Using LDA in VASP, we search for the biaxial strain in the (110) plane at which the volume per atom of CsCl (CsCl type) equals 29.513 Å³, give or take 0.090 Å³. Calculations are available only at -4.5, -3, -1.5 and 0 %, so the answer has to be one of these settings.

We begin at 0 % and obtain 31.406 Å³.

−1.5 % is the next choice: the value is too high, and stretching a crystal usually gives it more volume. It yields 30.795 Å³.

The linear estimate from the last two runs is about −4.6 %. The nearest setting we can use is −4.5 %, giving 29.541 Å³.

We have thus reached 29.513 Å³ within the tolerance, and the search finishes here.